The aim is to find the pressure at which the volume per atom of InP (wurtzite) reaches 25.462 Å³, within 0.030 Å³, using PBEsol calculations in SIESTA. We can run the calculations at 0, 0.5, 1 and 1.5 GPa, and at no other settings.

The first run, at 0 GPa, gives 25.864 Å³. The value so far is too high. Because pressure lowers the volume per atom, the next run uses 0.5 GPa, which gives 25.671 Å³.

Using a straight line through the two latest results gives about 1.04 GPa, and the run at 1 GPa, the nearest setting, gives 25.483 Å³. The search is complete after three runs, since the value meets the tolerance.